## Finding the biaxial strain in the (0001) plane that gives Mg2TiGeO6 (R3) a chosen density

Here is our question. At which biaxial strain in the (0001) plane does the density of Mg2TiGeO6 (R3) reach 4.247 g/cm³, within 0.010 g/cm³? We answer it with MACE-MPA-0+D3(BJ) calculations in MACE. Only the following settings can be chosen for a run: 0, +1.2, +2.4 and +3.6 %.

First we try 0 %. We obtain 4.353 g/cm³.
The current value is too high. Here the physics helps, since stretching a crystal usually lowers its density. The next setting is therefore +1.2 %. It gives 4.280 g/cm³.
We moved in the right direction, but not far enough. The next run is further on, at +3.6 %. It gives 4.137 g/cm³.
One result is above the target and one is below. They come from +1.2 % and +3.6 %. So we run at +2.4 %, between them, and obtain 4.208 g/cm³.
The settings +1.2 % and +2.4 % are neighbours. The target of 4.247 g/cm³ lies between their results. Neither result is within the tolerance, though. The closer one is +1.2 %, with 4.280 g/cm³. A straight line between the two results reaches the target at about +1.8 %.